### Setting the biaxial strain in the (110) plane to obtain a given mean nearest-neighbour distance for VClF2 (P4/mmm)

To find where the mean nearest-neighbour distance of VClF2 (P4/mmm) equals 2.0592 Å within 0.0005 Å, we vary the biaxial strain in the (110) plane and calculate each setting with PBE in GPAW. We compute this quantity only at 0, +0.5, +1 and +1.5 %.

A first calculation at 0 % gives 2.0557 Å. The value so far is too low. Since stretching a crystal usually moves its atoms apart, the next run uses +0.5 %, which gives 2.0589 Å. This result lies within the tolerance, and the search ends.